InF3 (R-3c): setting the maximum zone-centre phonon frequency without LO shift by changing the pressure

At which pressure does the maximum zone-centre phonon frequency without LO shift of InF3 (R-3c) reach 594 cm⁻¹, within 2 cm⁻¹? Calculations with r2SCAN in VASP answer this. Only the values 0, 5, 10 and 15 GPa can be sampled in the calculations.

At 10 GPa, the first run gives 617 cm⁻¹. Too high so far. To find the direction, a second run is made at 15 GPa, giving 633 cm⁻¹. A linear estimate from the last two runs puts the target near 2.8 GPa. The closest setting is 5 GPa. It gives 601 cm⁻¹. The last change helped but fell short. At 0 GPa, further along, the result is 593 cm⁻¹. This meets the target of 594 cm⁻¹ within the tolerance. The search ends.

Below is the full list of runs, in the order in which they were made.

```
pressure (GPa)  max. phonon at Γ, no LO shift (cm⁻¹)
10                                               617
15                                               633
5                                                601
0                                                593
```